For Si5GeSn2 (Cm), the strain along [100] under uniaxial stress is varied until the transverse strain is within 0.1 % of 0.3 %. All runs use PBEsol in VASP 6.6.1. Runs exist for -2, -1, +1 and +2 % only. Other settings are not covered.

The first run, at +1 %, gives -0.3 %.

The current value is too low. Since a crystal that is stretched in one direction usually shrinks across it, the next setting is -1 %, which gives 0.3 %. This value meets the target within the tolerance, and the search is finished after two runs.